## Screening crystals of four elements by band gap

Question: which of 13 crystals of four elements reaches a band gap of 2.76 eV, within 0.20 eV? I answer it one calculation at a time, with HSE06 in VASP. I relaxed all crystal structures with PBEsol before these calculations.

Known mean atomic mass for all candidates:

```
candidate     structure  mean atomic mass (u)
Sr2GaSbO6         Fm-3m                 46.27
GaInAu2S4        P222_1                 88.34
YSc2In3N6            Cm                 50.61
Mg2Cd3TeS4        I-4m2                 64.17
CaMgFeH6          F-43m                 14.03
BaBiSe2Br          I4mm                116.83
CuBiSeO          P4/nmm                 91.87
Na2La2Ti3O10     I4/mmm                 36.91
YScInN3            Imm2                 48.45
AlGa2BP4             Cm                 37.64
YScGaAu           P-43m                100.14
LaYAl2O6          P-3m1                 37.78
MgSiSbN            P3m1                 47.04
```

Among crystals of four elements, a higher mean atomic mass has mostly gone with a smaller band gap in earlier results. This guides my choice.

1. Mg2Cd3TeS4 comes first. It gives 1.85 eV.
2. Below target. The next choice is MgSiSbN, with a lower mean atomic mass of 47.04 u, giving 0.84 eV.
3. MgSiSbN went the wrong way, contrary to the rule of thumb. The mean atomic mass does not decide everything. The search goes on. With the value too low, the next choice is Na2La2Ti3O10, which has a lower mean atomic mass of 36.91 u and gives 3.63 eV.
4. A linear estimate gives a mean atomic mass of about 40.07 u. Among the remaining candidates, LaYAl2O6 is closest with 37.78 u. It gives 5.16 eV.
5. The rule of thumb fails for LaYAl2O6: its result moved away from the target. The mean atomic mass alone is not enough. I continue. To bring the value down, a crystal with a higher mean atomic mass is needed. Sr2GaSbO6, with 46.27 u, gives 2.81 eV.

This crystal meets the target. Done after five runs.